## Searching films that contain tantalum for a chosen density of states near the Fermi level

In this example, the question is which of 14 films that contain tantalum has a density of states near the Fermi level of 0.30 states/eV per atom, within 0.02 states/eV per atom. We calculate the density of states near the Fermi level for one candidate at a time, using r2SCAN in VASP. The table below collects the mean nearest-neighbour distance for all candidates, known from earlier calculations.

| candidate | crystal structure | film | mean nearest-neighbour distance (Å) |
|---|---|---|---|
| Ta3Ru(110) | P4/mmm | 9.0 Å | 2.6945 |
| TaWMo3(010) | Cm | 6.7 Å | 2.6766 |
| TaAlSiC(11-20) | R3m | 9.1 Å | 2.1538 |
| TiTa2Si3Ge3(001) | C2 | 13.3 Å | 2.5946 |
| TaNbSe8(100) | P422 | 17.6 Å | 2.5701 |
| TaNbP2(010) | Pmm2 | 8.3 Å | 2.4594 |
| TaNbRu2(110) | P4/mmm | 6.4 Å | 2.6552 |
| TiTaRu2(110) | P4/mmm | 6.5 Å | 2.6425 |
| ZrTa2C3(001) | I4/mmm | 13.5 Å | 2.1984 |
| TaMoCN(11-20) | P-6m2 | 4.4 Å | 2.0696 |
| TiTaCN(11-20) | R3m | 4.6 Å | 2.0907 |
| Ta2NbP3(10-10) | P-62m | 9.9 Å | 2.4906 |
| TaNb2Al9(001) | Immm | 5.7 Å | 2.6976 |
| TaWMoSi6(100) | Fmm2 | 6.8 Å | 2.5467 |

Among films that contain tantalum, those with a larger mean nearest-neighbour distance have mostly shown a higher density of states near the Fermi level in earlier results. That rule guides the choice here.

Starting with TiTaRu2(110), the calculation yields 0.74 states/eV per atom. The value lies above the target. A crystal with a smaller mean nearest-neighbour distance is therefore next: TaAlSiC(11-20), whose mean nearest-neighbour distance is 2.1538 Å. It gives 0.31 states/eV per atom. Here we have found the crystal we wanted, after two runs.